We look for a crystal with a minimum direct gap of 1.3 eV, allowing 0.1 eV. There are 10 candidates, all crystals of four elements. The calculations use HSEsol in VASP 6.6.1, one candidate at a time. The geometries used here were relaxed with another method, PBE.

The candidates and their known mean atomic mass are listed here.

| candidate | structure | mean atomic mass (u) |
|---|---|---|
| AlInSbP | P3m1 | 74 |
| Ba2HfTiO6 | Fm-3m | 60 |
| KScTi2O6 | Amm2 | 28 |
| Rb2SnI3Br3 | Fmm2 | 101 |
| La2LuScO6 | P3m1 | 59 |
| Zn3Cd2TeSe4 | Imm2 | 86 |
| BaMgTi2O6 | Pmm2 | 35 |
| CsLiCrO4 | F-43m | 37 |
| YAl2GaN4 | P3m1 | 34 |
| Sc2HfGeO7 | Cmc2_1 | 41 |

The rule for crystals of four elements is simple. A higher mean atomic mass mostly comes with a smaller minimum direct gap. So mean atomic mass guides the search.

1. The calculation for Ba2HfTiO6 comes first. It gives a minimum direct gap of 3.8 eV.
2. That is too high. So a crystal with a higher mean atomic mass is next: Rb2SnI3Br3, with 101 u. It gives 1.2 eV.

Rb2SnI3Br3 meets the target with 1.2 eV.